My question here is simple: what pressure brings the volume per atom of TiRu (CsCl type) to 14.53 Å³, give or take 0.01 Å³? To find out, I ran PBE calculations in CP2K. The settings available to me were limited to 0, 1.5, 3 and 4.5 GPa.

At 0 GPa, the result is 14.63 Å³.
So far the value was too high. It is well established that pressure lowers the volume per atom, so the next setting to try was 1.5 GPa, and it gave 14.53 Å³.
Since this is within the tolerance, there was no need for another run.